The density of CaC2 (I4/mmm) depends on the pressure. We seek the setting that gives 2.622 g/cm³, within 0.020 g/cm³, using calculations with PBEsol in Quantum ESPRESSO. Only the settings 0, 5, 10 and 15 GPa may be used for runs. Intermediate values are not accessible.

We begin at 0 GPa, which yields 2.305 g/cm³.

As the value found so far is too low and pressure raises the density, the search continues with 10 GPa. The result at this setting is 2.621 g/cm³. This value is close enough to 2.622 g/cm³, and the search is complete after two runs.